### Band gap among crystals of four elements

Which of 14 crystals of four elements has a band gap of 2.0 eV, within 0.2 eV? Candidates are calculated one by one with HSE06@PBE in GPAW. The crystal structures used here had been relaxed with r2SCAN. Mean atomic mass is already known for all candidates:

| candidate | structure | mean atomic mass (u) |
|---|---|---|
| Cs3CdPb2F9 | P-3m1 | 73.10 |
| Cd6HgTe6Se | Cm | 122.83 |
| TaNbAl2O8 | Cm | 37.98 |
| LaLuMgO4 | Aem2 | 57.45 |
| LuYAl2O6 | P-3m1 | 41.38 |
| Li2AgSbBr6 | Fm-3m | 72.29 |
| Al2GaAsP2 | P3m1 | 43.43 |
| BaCaHf2O6 | P4/mmm | 63.04 |
| YAlIn2O6 | R3 | 44.15 |
| RbKMg2F6 | Fm-3m | 28.72 |
| HfSi2GeO8 | P3 | 36.27 |
| Cs2Pd2PtSe4 | Fmmm | 109.96 |
| NbPb2SbO6 | Pmm2 | 72.51 |
| Mg2Cd2HgTe5 | C2 | 111.20 |

The choice follows a trend seen before in crystals of four elements. A higher mean atomic mass there mostly means a smaller band gap. The first crystal calculated is RbKMg2F6, with a band gap of 9.6 eV. Result too high. Next candidate Cd6HgTe6Se, mean atomic mass 122.83 u, higher than before. Result 1.0 eV. Line through the last two results: mean atomic mass ≈ 111.89 u. Nearest candidate left is Mg2Cd2HgTe5 at 111.20 u. It gives 1.7 eV. Straight-line estimate for mean atomic mass: 106.22 u. Of the remaining crystals, Cs2Pd2PtSe4 (109.96 u) comes closest. Result 1.8 eV. This crystal meets the target within tolerance. The search stops here.